### Target mean nearest-neighbour distance for LaScTa2O8 (Cm): search over biaxial strain in the (001) plane

Calculations with PBEsol in the unnamed code are used to determine the biaxial strain in the (001) plane at which the mean nearest-neighbour distance of LaScTa2O8 (Cm) equals 1.985 Å, within 0.001 Å. Runs can be performed at -1.5, -0.75, 0, +0.75 and +1.5 %, and at no other setting.

At 0 %, the first run yields 1.976 Å. It is known that stretching a crystal usually moves its atoms apart. As the value was too low, the search moved to +1.5 %, and the result was 1.985 Å. The result agrees with the target of 1.985 Å within the tolerance, so no further runs were made.